**Solution sheet: volume per atom of crystals that contain zinc**

We look for a crystal with a volume per atom of 23.079 Å³, allowing 0.800 Å³. There are 11 candidates, all crystals that contain zinc. The calculations use PBEsol in VASP 6.6.1, one candidate at a time. For every candidate, the mean atomic mass is already available:

<table>
<tr><th>candidate</th><th>structure</th><th>mean atomic mass (u)</th></tr>
<tr><td>TiZnO3</td><td>cubic perovskite</td><td>32.25</td></tr>
<tr><td>MgZnSeS</td><td>P3m1</td><td>50.18</td></tr>
<tr><td>ZnCdHg10Te12</td><td>P1</td><td>154.79</td></tr>
<tr><td>CaZn5O6</td><td>R3</td><td>38.58</td></tr>
<tr><td>Zn2Cd4Te3Se3</td><td>P3m1</td><td>100.01</td></tr>
<tr><td>Mg3ZnSi2Sn2O12</td><td>P1</td><td>31.19</td></tr>
<tr><td>MgZnO2</td><td>Pmmn</td><td>30.42</td></tr>
<tr><td>BaZnFeH6</td><td>F-43m</td><td>29.40</td></tr>
<tr><td>MnZnCd2O4</td><td>P3m1</td><td>51.14</td></tr>
<tr><td>Ca2Zn2SO3</td><td>Pmm2</td><td>36.37</td></tr>
<tr><td>ZnCd3S4</td><td>Cm</td><td>66.36</td></tr>
</table>

Earlier results for crystals that contain zinc show that a higher mean atomic mass mostly goes with a larger volume per atom. We use this to choose. First candidate: CaZn5O6. Result: 12.532 Å³. Too low. Next is Zn2Cd4Te3Se3, whose mean atomic mass is higher (100.01 u). The result is 29.113 Å³. A straight line through the last two results puts the target at a mean atomic mass of about 77.65 u. Of those left, ZnCd3S4 comes nearest, with 66.36 u. It gives 23.320 Å³. This is the crystal we were looking for.